### Finding the shear strain between [001] and [110] that gives MgO (rock salt) a target minimum direct gap

The goal is the shear strain between [001] and [110] that brings the minimum direct gap of MgO (rock salt) to 6.379 eV, within 0.010 eV. We calculate with HSE06 in the unnamed code. Before these calculations, we relax all crystal structures with r2SCAN. Runs exist only at the following settings: 0, +1.5, +3 and +4.5 %.

A first run at +4.5 % returns 6.354 eV. A value that is too low at the outermost setting leaves only one direction open. The search therefore tries +3 % next and obtains 6.421 eV. Between +3 % and +4.5 % the result passes the target of 6.379 eV, but both values stay outside the tolerance and no further setting is available. The best result is 6.354 eV, at +4.5 %. A straight line through the two results reaches the target at about +3.9 %.